We wish to identify which of 11 crystals that contain tellurium comes within 0.07 eV of a band gap of 1.90 eV. Each candidate is calculated separately in Elk with PBEsol. These calculations start from crystal structures that had been relaxed with r2SCAN. The following table lists the known mean atomic mass of each crystal.

| candidate | structure | mean atomic mass (u) |
|---|---|---|
| ZrTeO | P4/nmm | 78.3 |
| CdTe | zinc blende | 120.0 |
| GaInTe2 | I4/mcm | 109.9 |
| BeCu3Te4 | P-43m | 88.8 |
| Ag2Te | P2_1/c | 114.4 |
| Mg3TeC | Pm-3m | 42.5 |
| Sr3Te2Se | P-6m2 | 99.5 |
| Mg2TeSe | P3m1 | 63.8 |
| Pb2TeSe | P4mm | 155.2 |
| GeTe | rock salt | 100.1 |
| Ga2TeSeS | Cc | 75.6 |

Within crystals that contain tellurium, earlier results show that the band gap is mostly smaller when the mean atomic mass is higher. This observation guides the choice that follows. Our starting candidate is Pb2TeSe, whose band gap is found to be 0.47 eV. Because this is too low, the next run is for Sr3Te2Se, a crystal with a lower mean atomic mass (99.5 u). It yields 1.87 eV. This is the crystal we were looking for, and the search ends here after two runs.